Goal: the share of Cl replaced by F at which the bulk modulus of KCl (rock salt) reaches 31.6 GPa, within 0.7 GPa. Calculations use PET-OMAD-S in UPET. Calculations can be done for 0, 25, 75 and 100 % and for no other settings.

Run 1, at 25 %: 20.3 GPa.
This is too low. One run does not show which way to go, so a second run is made at 0 %. It gives 17.9 GPa.
That step went the wrong way. Turning back to 75 % gives 23.7 GPa.
Right direction, too short a step. Next: 100 %. Result: 31.3 GPa.
This is within the tolerance. The search ends here.